A wanted transverse strain for GaAlP2 (P3m1) by adjusting the strain along [0001] under uniaxial stress

The aim is the strain along [0001] under uniaxial stress at which GaAlP2 (P3m1) has a transverse strain of 0.13 %, to within 0.03 %. Calculations use r2SCAN in VASP. The choice is limited to -1.6, -0.8, +0.8 and +1.6 %, since calculations are possible at these settings and at no others.

First, +1.6 %: the run gives -0.27 %.

It is known that a crystal that is stretched in one direction usually shrinks across it. Because the current value is too low, the next run used -0.8 % and obtained 0.14 %. That result is within the tolerance, and the search stops after two runs.